The biaxial strain in the (100) plane giving TaW3Si3Ge (Pmm2) a volume per atom of 14.79 Å³ (within 0.02 Å³) is sought. Each run uses PET-OMAD-S in UPET 0.3.1. Runs are available only at -2.4, -1.6, -0.8 and 0 %.

Start at 0 %. Result: 14.95 Å³. −0.8 % was chosen next because stretching a crystal usually gives it more volume and the value so far is too high. It gives 14.85 Å³. A line through the last two results gives about −1.28 %. Nearest setting is −1.6 %, result 14.75 Å³. Result: no setting qualifies. Closest is −1.6 % with 14.75 Å³. The target of 14.79 Å³ lies between the values for −1.6 % and −0.8 %, two neighbouring settings, and interpolating linearly between them places it at about −1.28 %.

Summary of all runs above, oldest first:

\begin{tabular}{lr}
\hline
strain (\%) & volume per atom (Å³) \\
\hline
0 & 14.95 \\
-0.8 & 14.85 \\
-1.6 & 14.75 \\
\hline
\end{tabular}